Among 14 crystals that contain arsenic, which reaches a mean nearest-neighbour distance of 2.175 Å to within 0.020 Å? CP2K calculations with PBE+D3(BJ), one candidate at a time, will tell.

For all candidates, the mean atomic mass is known in advance:

\begin{tabular}{lrr}
\hline
candidate & structure & mean atomic mass (u) \\
\hline
GaIn2AsP2 & P3m1 & 72.71 \\
AlInBiAs & Pmm2 & 106.43 \\
Ga4Sb3As & Amm2 & 89.89 \\
Al3BSbAs3 & Ima2 & 54.79 \\
In3Sb2As & P3m1 & 110.48 \\
Al2AsP & Cm & 39.96 \\
SrAgAs & P6\_3/mmc & 90.14 \\
Al3Ga3Sb3As2P & P31m & 69.68 \\
InBAsN & R3m & 53.64 \\
As2O3 & P-3m1 & 39.57 \\
Al2In2SbAs2P & Pmm2 & 73.27 \\
Ga2AsP & P-4m2 & 61.34 \\
Mg3As2 & P-3m1 & 44.55 \\
Al3Ga2As4P & R3m & 55.11 \\
\hline
\end{tabular}

Guide for the choice: in earlier results for crystals that contain arsenic, the mean nearest-neighbour distance was mostly larger where the mean atomic mass was higher.

1. The first candidate is Al3BSbAs3, with a mean nearest-neighbour distance of 2.299 Å.
2. The result is above the target. We move to a lower mean atomic mass and take Mg3As2 (44.55 u), which gives 2.672 Å.
3. Against the rule of thumb, the value for Mg3As2 is further from the target. The mean atomic mass is clearly not the whole story. Since that is too high, As2O3, with a lower mean atomic mass of 39.57 u, is next. Result: 2.168 Å.

This is the crystal that was looked for. Total: three runs.